This search determines the share of C replaced by Si that brings the lattice parameter a of CN (Pnnm) to 3.9266 Å, within 0.0400 Å. Calculations use PBEsol and are performed in Quantum ESPRESSO. Runs are available only at the following settings: 0, 25, 50, 75 and 100 %.

The first run is made at 100 % and gives 4.8078 Å. Run 1 was made at an extreme setting, and its result was too high. The search therefore continues on one side only, with 75 %. Result: 4.5639 Å. A straight line through the last two runs reaches the target at about 10 %. The nearest available setting is 0 %, which gives 3.9319 Å. The result agrees with the target of 3.9266 Å within the tolerance. The search is complete after three runs.